Calculations with PET-OMAD-S (UPET) are used to find the pressure that brings the elastic constant C11 of KH (rock salt) to 35.29 GPa, within 2.00 GPa. Calculations are available only at the following settings: 0, 1.5, 3 and 6 GPa.

The first run, at 0 GPa, gives 30.98 GPa. With the first result, obtained at the end of the range, lying below the target, the remaining candidates all lie on one side. 3 GPa follows and yields 49.86 GPa. The target lies between the results at 0 GPa and 3 GPa. So the next run is at 1.5 GPa, between them. It gives 42.77 GPa. The search ends without a match. Adjacent settings 0 GPa and 1.5 GPa bracket the target of 35.29 GPa, yet both results fall outside the tolerance. The nearest result is 30.98 GPa, from 0 GPa, and a straight line between the two reaches the target near 0.5 GPa.